We look among 9 crystals of space group Pmn2_1 for a volume per atom of 20.3 Å³ within 0.4 Å³, calculating one candidate after another with PBEsol in the unnamed code. Known mean atomic mass of each candidate:

```json
[
  {"candidate": "MgBi2O6", "mean atomic mass (u)": 59.81},
  {"candidate": "Cu2BiSbS4", "mean atomic mass (u)": 73.26},
  {"candidate": "GaInSb2", "mean atomic mass (u)": 107.02},
  {"candidate": "ZnAg2SnS4", "mean atomic mass (u)": 66.01},
  {"candidate": "MnCoTeC", "mean atomic mass (u)": 63.37},
  {"candidate": "V2CoRuGe2", "mean atomic mass (u)": 67.86},
  {"candidate": "ZrHfN", "mean atomic mass (u)": 94.57},
  {"candidate": "TaPtSi2", "mean atomic mass (u)": 108.05},
  {"candidate": "GaInN2", "mean atomic mass (u)": 53.14}
]
```

Among crystals of space group Pmn2_1, a higher mean atomic mass has mostly gone with a larger volume per atom in earlier results, and the choice follows this.

V2CoRuGe2 comes first and yields 13.3 Å³. Too low. Next is GaInSb2, whose mean atomic mass is higher (107.02 u). Result: 31.5 Å³. To come down, the search turns to a lower mean atomic mass: Cu2BiSbS4 (mean atomic mass 73.26 u) yields 20.6 Å³. So this crystal is the one sought.